The task is to find which of 10 crystals of four elements has a transverse speed of sound of 3.99 km/s, within 0.09 km/s. The transverse speed of sound is computed with PET-OMAD-S in UPET 0.3.1, one candidate at a time. The table below lists the mean nearest-neighbour distance of each candidate, taken from earlier calculations.

| candidate | mean nearest-neighbour distance (Å) |
|---|---|
| AlGa2In3P6 (P31m) | 2.4084 |
| Ga2In3As3P2 (R3m) | 2.4854 |
| TiVW2O8 (Cmm2) | 1.9281 |
| Mg2VInO6 (Cc) | 1.8995 |
| CsCdIBr2 (P4/mmm) | 3.0194 |
| HfTi2CN2 (P3m1) | 2.1477 |
| Ti2WCN2 (P3m1) | 2.1095 |
| TaVWC2 (R3m) | 2.1043 |
| ZrHfSiGe (Pm) | 2.6117 |
| CuAgAu4Sn6 (R3) | 2.7319 |

We rely on a trend seen earlier for crystals of four elements: where the mean nearest-neighbour distance is larger, the transverse speed of sound is mostly lower. This helps decide which candidate comes next.

The first candidate is CsCdIBr2, and its transverse speed of sound comes out at 1.65 km/s. To bring the value up toward the target, we try a smaller mean nearest-neighbour distance. Ti2WCN2, at 2.1095 Å, gives 3.96 km/s. This is close enough to the target, and the search among the candidates ends here after two runs.